## Finding the biaxial strain in the (001) plane that gives Cu6Sn5 (C2/c) a target density

At which biaxial strain in the (001) plane does the density of Cu6Sn5 (C2/c) reach 8.18 g/cm³, within 0.03 g/cm³? Calculations with r2SCAN in the unnamed plane-wave code answer this. Each run must use one of the following settings: -3, -1.5, 0, +1.5 and +3 %.

The search starts at 0 % with a result of 8.33 g/cm³. With the value too high, the search moves toward +3 % because stretching a crystal usually lowers its density. That run gives 8.04 g/cm³. The last two runs give a linear estimate of about +1.6 %, so the next run is at +1.5 %, the nearest available setting. It gives 8.18 g/cm³. This is within the tolerance, so the search ends.

The complete list of runs, in chronological order, is as follows.

| strain (%) | density (g/cm³) |
|---|---|
| 0 | 8.33 |
| 3 | 8.04 |
| 1.5 | 8.18 |